Which biaxial strain in the (0001) plane gives GeSnSb2Te5 (R3m) a density of 6.385 g/cm³, within 0.010 g/cm³? Calculations with r2SCAN+rVV10 in VASP 6.6.1 will tell us. Before guessing, remember that the setting can only be -3.6, -2.4, -1.2 and 0 %, because those are the runs we are able to do.

First we try 0 %, which gives 6.223 g/cm³.

We are too low at this point. The physics helps here: stretching a crystal usually lowers its density. So we move to -2.4 %, and that gives 6.379 g/cm³. That is within the tolerance, so we stop.